Runs with r2SCAN+D3(BJ) in VASP are used to determine the pressure at which GaInSe2 (R3m) has a volume per atom of 26.123 Å³, within 0.300 Å³. Results can only be obtained for 0, 2, 4 and 6 GPa.

A first run at 2 GPa yields 25.319 Å³.

At this stage the result is too low. It is known that pressure lowers the volume per atom, so the search moved to 0 GPa, which gave 26.866 Å³. No available setting reaches 26.123 Å³ within the tolerance. The adjacent settings 0 GPa and 2 GPa give results on either side of it. Setting 0 GPa is the closer, with 26.866 Å³, and a linear estimate between the two gives about 1.0 GPa.